We look for the share of S replaced by Se that brings the effective hole mass of LiGaS2 (I-42d) to 0.462 mₑ, allowing a deviation of 0.006 mₑ. The runs are PBEsol calculations carried out in the unnamed plane-wave code. Calculations are available only at 25, 50, 75 and 100 %, so the answer has to be chosen from among these settings.

A first calculation at 100 % yields 0.430 mₑ.

We started at one end of the available settings, and the value there is too low. Only the settings on the opposite side can help, so the next run uses 50 % and yields 0.513 mₑ.

On a straight line through the last two points, the target lies at about 81 %. The closest setting we can use is 75 %, and there the result is 0.466 mₑ.

That is close enough to the target, and the search is complete after three runs.